# Setting the volume per atom of Ga3AlAs4 (Pm) through the biaxial strain in the (001) plane

At which biaxial strain in the (001) plane does the volume per atom of Ga3AlAs4 (Pm) reach 23.242 Å³, within 0.070 Å³? We answer this with PET-MAD-S 1.6 calculations in UPET 0.3.1. The choice of setting is limited to -2, -1, 0, +1 and +2 %.

First run: 0 %, giving 22.867 Å³. The current result is too low. It is known that stretching a crystal usually gives it more volume. This points to +1 %, which gives 23.237 Å³. That is close enough to 23.242 Å³. No further runs are needed.